For AlNi (CsCl type), we ask which biaxial strain in the (110) plane gives an in-plane stress of 2.707 GPa, with a tolerance of 0.500 GPa, and answer it with PBE runs in CP2K. Runs can be performed at -1.6, -0.8, +0.8 and +1.6 %, but not at any intermediate setting.

The first calculation, at +1.6 %, yields 4.577 GPa. Because more stretching needs more tensile stress, a value that is too high points toward −0.8 %. That run gives −2.608 GPa. A straight line through the last two runs reaches the target at about +0.98 %. The nearest available setting, +0.8 %, gives 2.389 GPa. This lies within the tolerance, which completes the search.